The aim is to find, among 15 crystals that contain zinc, a crystal whose maximum zone-centre phonon frequency without LO shift is 173.9 cm⁻¹ to within 10.0 cm⁻¹. Candidates were calculated one after another using r2SCAN in GPAW. Values of the mean nearest-neighbour distance from earlier calculations are available for all candidates and are shown in the table.

```
candidate,mean nearest-neighbour distance (Å)
Mg3ZnS4 (Pm-3m),2.59
ZnCu2GeSe4 (I-42m),2.41
Zn2TeSe (P3m1),2.50
ZnAu (Fd-3m),2.76
ZnCdTeSe (Pmm2),2.58
Zn2Hg2SeS3 (P3m1),2.42
ZnAu2SiS4 (I-4),2.27
ZrZn3 (Cu3Au type),2.85
Zn3Te2Se (I-4m2),2.56
ZnHg3TeSe2S (Amm2),2.58
ZnAu (CsCl type),2.74
ZnSnAs2 (I-42d),2.50
ZnBiAsSe (R3m),2.55
HgZnTe2 (R3m),2.69
Zn3BeTe4 (P3m1),2.57
```

Within crystals that contain zinc, the mean nearest-neighbour distance and the maximum zone-centre phonon frequency without LO shift have mostly moved in opposite directions in earlier results, those with a larger mean nearest-neighbour distance having a lower maximum zone-centre phonon frequency without LO shift. The next candidate is chosen accordingly.

1. A first calculation on ZnHg3TeSe2S yields 226.5 cm⁻¹.
2. The value lies above the target. HgZnTe2, whose mean nearest-neighbour distance is larger at 2.69 Å, is therefore calculated next and gives 170.4 cm⁻¹.

Since the value is within the tolerance, this crystal is identified as the one sought, and no further candidates need to be examined.